Locating a crystal with a chosen minimum direct gap among films that contain fluorine

We look for a crystal among 9 films that contain fluorine whose minimum direct gap is 6.22 eV, to within 0.08 eV. Each candidate is calculated separately with r2SCAN+D3(BJ)-ATM, using the unnamed code.

Earlier calculations already give the mean nearest-neighbour distance for every candidate. These values are collected in the following table.

```
candidate,crystal structure,film,mean nearest-neighbour distance (Å)
Li2TiF6(001),P4_2/mnm,9.1 Å,1.878
KSrCO3F(11-20),P-6m2,7.8 Å,1.821
SrF2(311),fluorite,10.6 Å,2.370
BaZnF4(010),Cmc2_1,21.8 Å,2.098
GaInF6(11-20),R-3,10.3 Å,1.883
KF(110),rock salt,15.0 Å,2.598
K2NaAlF6(110),Fm-3m,8.6 Å,2.016
RbSbF6(11-20),R-3,15.5 Å,2.020
KCaCO3F(11-20),P-6m2,7.7 Å,1.762
```

The choice is guided by earlier results for films that contain fluorine. In those, crystals with a larger mean nearest-neighbour distance mostly show a larger minimum direct gap.

Run 1: BaZnF4(010), which gives 5.42 eV. The value falls short of the target. A candidate with a larger mean nearest-neighbour distance is SrF2(311) (2.370 Å), and its result is 6.18 eV. This crystal is therefore the one we were looking for, and the search ends after two runs.